Target: a volume per atom of 9.742 Å³ for CrMo7N8 (Cm), within 0.010 Å³. The setting varied is biaxial strain in the (001) plane, and the volume per atom is calculated with PBE using the unnamed code. Only the following settings can be checked: -1.5, -1, -0.5 and 0 %.

The first run, at 0 %, gives 9.916 Å³. At this stage the value is too high. Given that stretching a crystal usually gives it more volume, -0.5 % is the setting to try. It returns 9.849 Å³.

A straight line through the last two runs reaches the target at about -1.30 %. The nearest available setting is -1.5 %, which gives 9.712 Å³. With the target bracketed by -1.5 % and -0.5 %, -1 % was chosen next and gives 9.781 Å³. For the neighbouring settings -1.5 % and -1 %, the results sit on either side of 9.742 Å³, but neither lies within tolerance. The search closes here without a match. Nearest is -1.5 % at 9.712 Å³, and linear interpolation suggests about -1.28 %.